An ionisation energy of 5.671 eV is wanted, within 0.060 eV. The candidates are 8 films that contain magnesium. Each is calculated in turn, with PBE+D3 in GPAW. Relaxation of the structures was done beforehand, with PBEsol.

For each candidate, band gap has already been calculated. The results are given in the table.

```
candidate,crystal structure,film,band gap (eV)
MgCdSe2(110),I-42d,12.7 Å,1.95
Mg2AsCl(11-20),R3m,10.9 Å,0.75
MgGeN2(11-20),P3m1,4.8 Å,0.94
MgTe(10-10),P6_3mc,7.9 Å,2.00
Mg3H2Cl4(100),I4/mmm,14.6 Å,4.13
MgSiAs2(110),I-42d,12.6 Å,0.97
Mg2ZnCdO4(11-20),P3m1,8.3 Å,1.61
MgO(110),rock salt,17.9 Å,2.20
```

It has been found for films that contain magnesium that, where the band gap is larger, the ionisation energy is mostly higher as well. This guides the search.

1. The first choice is MgSiAs2(110), with a result of 5.231 eV.
2. The result is too low. A larger band gap is therefore sought. Mg2ZnCdO4(11-20) is chosen (1.61 eV), and it gives 5.664 eV.

The crystal sought has therefore been found.